**Band gap of NaNbO3 (R-3) as a function of biaxial strain in the (0001) plane, and where it meets the target**

At what biaxial strain in the (0001) plane does the band gap of NaNbO3 (R-3) come to 4.002 eV, within 0.010 eV? The runs below, done with BLYP in Quantum ESPRESSO 7.5, answer this. I should mention that the geometries were relaxed with r2SCAN before these calculations were done. I should say that runs are possible at -2, -1, 0, +1 and +2 % and at nothing in between.

At 0 %, the first calculation gave 4.138 eV. That is too high, and from one run alone it isn't clear which way to go, so the second run was at +1 %. It gave 4.077 eV.

Going by a straight line through the last two points, the target should be reached near +2.2 %. The nearest available setting, +2 %, gave 4.006 eV. That meets the target within the tolerance, so there was no need to go further. In all, the search used three runs.

The runs described so far are listed below in the order they were made.

| strain (%) | band gap (eV) |
|---|---|
| 0 | 4.138 |
| 1 | 4.077 |
| 2 | 4.006 |